## Finding the biaxial strain in the (10-10) plane that gives MgCO3 (R-3c) a target minimum optical phonon frequency

We want the minimum optical phonon frequency of MgCO3 (R-3c) to come to 211 cm⁻¹, give or take 1 cm⁻¹, and we look for the biaxial strain in the (10-10) plane that does this. Each run is a PBEsol calculation in VASP. Keep in mind that runs are possible only at -0.8, 0, +0.8 and +1.6 %.

Our first calculation is at 0 %. It gives 213 cm⁻¹. That is too high, and from a single run we cannot tell which way to go. A second run at +1.6 % gives 200 cm⁻¹. The target lies between the results at 0 % and +1.6 %, so we try +0.8 %, which lies between them. It gives 207 cm⁻¹. Here the search ends without a match. The results for 0 % and +0.8 % lie on either side of 211 cm⁻¹, and both are outside the tolerance. The better of the two is 0 %, at 213 cm⁻¹. Linear interpolation puts the target at about +0.27 %.